The aim is to find the biaxial strain in its plane at which the density of states near the Fermi level of ReWMo2S8 (single layer) reaches 0.30 states/eV per atom, within 0.01 states/eV per atom. This is determined by a series of PBE calculations in VASP. Within this study, a crystal can be evaluated at -2.4, -1.2, 0, +1.2 and +2.4 % only.

A first calculation is made at -1.2 % and returns 0.41 states/eV per atom. The result lies above the target. To establish which way to proceed, the calculation is repeated at -2.4 %, with the result 0.45 states/eV per atom. Drawing a straight line through the two most recent points, one expects the target at roughly +2.1 %. The run at +2.4 %, the nearest available setting, gives 0.30 states/eV per atom. The result lies within the tolerance, so the search is concluded.

The complete set of runs, arranged in the order in which they were made, is given in the table below.

```
strain (%)  DOS within 0.2 eV of the Fermi level (states/eV per atom)
-1.2                                                             0.41
-2.4                                                             0.45
2.4                                                              0.30
```